## Density of states near the Fermi level among films that contain silicon

We look for a crystal with a density of states near the Fermi level of 0.41 states/eV per atom, allowing 0.01 states/eV per atom. There are 12 candidates, all films that contain silicon. The calculations use optB88-vdW in SIESTA 5.4.2, one candidate at a time.

Earlier calculations give the mean nearest-neighbour distance of each candidate. The table lists them.

| candidate | crystal structure | film | mean nearest-neighbour distance (Å) |
|---|---|---|---|
| NiSi(100) | Pnma | 10.3 Å | 2.302 |
| V2Co3Si4(111) | – | 9 Å, V at the surface | 2.312 |
| Si3C(11-20) | P3m1 | 10.1 Å | 2.024 |
| NiPdSi2(010) | – | 12 Å, Pd at the surface | 2.360 |
| Ni2SiGe(010) | Pmn2_1 | 10.7 Å | 2.348 |
| Ni2PdIrSi4(010) | – | 12 Å, Ir at the surface | 2.331 |
| TiCuSi(001) | – | 9 Å, Si at the surface | 2.557 |
| Ni2PdPtSi4(010) | – | 12 Å, Pt at the surface | 2.354 |
| Co3W2Si4(111) | – | 9 Å, W at the surface | 2.325 |
| Fe2Co3Si4(111) | – | 9 Å, Fe at the surface | 2.294 |
| Ni2PdRuSi4(010) | – | 12 Å, Ru at the surface | 2.327 |
| CoSi2(111) | – | 9 Å, Si at the surface | 2.325 |

Earlier results for films that contain silicon show that a larger mean nearest-neighbour distance mostly goes with a higher density of states near the Fermi level. We use this to choose.

1. Ni2PdIrSi4(010) is calculated first. Its density of states near the Fermi level is 0.43 states/eV per atom.
2. The value is too high. A smaller mean nearest-neighbour distance should help, so we try V2Co3Si4(111) (2.312 Å). It gives 0.47 states/eV per atom.
3. This is further from the target, not closer. So the mean nearest-neighbour distance is not the only factor. We go on with the search after V2Co3Si4(111). Since the result was above the target, we moved to a smaller mean nearest-neighbour distance and took NiSi(100) (2.302 Å), which gave 0.41 states/eV per atom.

This is the crystal we were looking for.